At what pressure does the lattice parameter c of CsPbI2Br (P4/mmm) reach 5.677 Å, within 0.010 Å? Calculations with PBEsol in VASP answer this. Only 0, 1, 2 and 4 GPa are open to calculation.

At 1 GPa, the result is 5.753 Å.

The value so far is too high. Since pressure usually shortens the lattice parameters, the next setting is 2 GPa. It gives 5.682 Å. That is within the tolerance, so no further run is needed. Total: two runs.